**Search among point defects in crystals that contain carbon for a target change in volume per atom**

I looked for a crystal among 9 point defects in crystals that contain carbon with a change in volume per atom of −4.40 %, within 0.40 %, calculating the change in volume per atom for one candidate at a time with WC in SIESTA.

The table below gives the distance to the site's neighbours of every candidate, taken from earlier calculations.

```
candidate  crystal structure                     defect  mean distance to neighbours (Å)
ZnCdC2O6                 R-3                   12.5% Ga                           1.8023
Ta3Nb2C5              I4/mmm                      10% B                           2.2490
Na5C3N6                Im-3m  P-doped, cell of 28 atoms                           1.5236
SiC                   P6_3mc                      25% B                           1.9231
Ge8Pb3C                   Pm                    12.5% P                           2.4221
WSiC2                   P3m1                   12.5% In                           2.1823
Si2GeC                  Pmm2                    6.25% P                           2.3148
MoC                  WC type                     25% Mn                           2.1275
NaCNO                    R3m  P-doped, cell of 32 atoms                           1.6060
```

To choose among the candidates, I relied on earlier results for point defects in crystals that contain carbon: in these, the change in volume per atom is mostly smaller where the distance to the site's neighbours is larger. The change in volume per atom of ZnCdC2O6 with 12.5% Ga, the first candidate, is 2.46 %. Because this is too high, I picked Si2GeC with 6.25% P next, with a larger distance to the site's neighbours (2.3148 Å). The calculation yields −0.27 %. Since the result exceeds the target, the next candidate has a larger distance to the site's neighbours. I took Ge8Pb3C with 12.5% P (2.4221 Å) and obtained −4.59 %. That is within the tolerance of the target, and I stopped the search at this crystal.